Setting the volume per atom of AlGaAsN (P3m1) through adjustment of the strain along [1-100] under uniaxial stress

This section determines, by PBEsol calculations in VASP, the strain along [1-100] under uniaxial stress that brings the volume per atom of AlGaAsN (P3m1) to 16.74 Å³ with a tolerance of 0.01 Å³. It should be borne in mind that the workflow permits runs at 0, +1.5, +3 and +4.5 % alone.

The first run, at 0 %, gives 16.49 Å³. The value so far is too low. Since stretching a crystal usually gives it more volume, the next setting lies on the side this indicates, and +1.5 % gives 16.58 Å³. The last two points, joined by a straight line, meet the target at around +4.2 %. Taking the nearest available setting, +4.5 %, the result is 16.74 Å³. This is within tolerance of the target, so the search ends here.

The table below gives each of the runs described above, in the order in which they were completed.

| strain (%) | volume per atom (Å³) |
|---|---|
| 0 | 16.49 |
| 1.5 | 16.58 |
| 4.5 | 16.74 |